At which pressure does ZnGeAsN (P3m1) attain a volume per atom of 16.56 Å³ (tolerance 0.09 Å³)? This is addressed with PBEsol calculations performed in SIESTA 5.4.2. Calculations are available only at the following settings: 0, 2.5, 5 and 7.5 GPa.

An initial run at 0 GPa gives 16.82 Å³.

The result so far is too high. Given that pressure lowers the volume per atom, 2.5 GPa is chosen next and yields 16.37 Å³.

No setting meets the tolerance. The target of 16.56 Å³ lies between the results for 0 GPa and 2.5 GPa, which are neighbouring settings, but neither result is close enough. The closest is 2.5 GPa, at 16.37 Å³. Linear interpolation between the two places the target at about 1.4 GPa.